Calculations with PBEsol in VASP 6.6.1 are used to find the biaxial strain in the (100) plane that brings the effective electron mass of K4AgAuBi2 (C2/m) to 0.218 mₑ within 0.005 mₑ. Only the following settings can be evaluated: -1, -0.5, 0, +0.5 and +1 %.

The starting point is 0 %. The result there is 0.252 mₑ. This is above the target. As a single run does not show in which direction to move, a second run is made at +0.5 %. It gives 0.232 mₑ.

From a straight line through the previous two points, the target should be reached at roughly +0.85 %. The next run, at +1 %, gives 0.220 mₑ. This meets the tolerance, and the search is complete after three runs.

The table below lists each run described above, in the order performed.

```json
[
  {"strain (%)": 0, "electron mass (mₑ)": 0.252},
  {"strain (%)": 0.5, "electron mass (mₑ)": 0.232},
  {"strain (%)": 1, "electron mass (mₑ)": 0.220}
]
```